Problem: determine the biaxial strain in the (0001) plane that gives SiO2 (P3_121) a minimum optical phonon frequency of 174.1 cm⁻¹ ± 1.0 cm⁻¹. Method: BKS, as run in LAMMPS. For this question, the available settings are -2, -1, 0, +1 and +2 % only.

The first run, at 0 %, gives 169.8 cm⁻¹. The result falls short of the target, but from one run alone the direction of change is unknown. A second run at +1 % gives 163.9 cm⁻¹. The last two results, joined by a straight line, meet the target at about -0.7 %. At -1 %, the available setting closest to this, the result is 174.5 cm⁻¹. This is within the tolerance, so the search ends.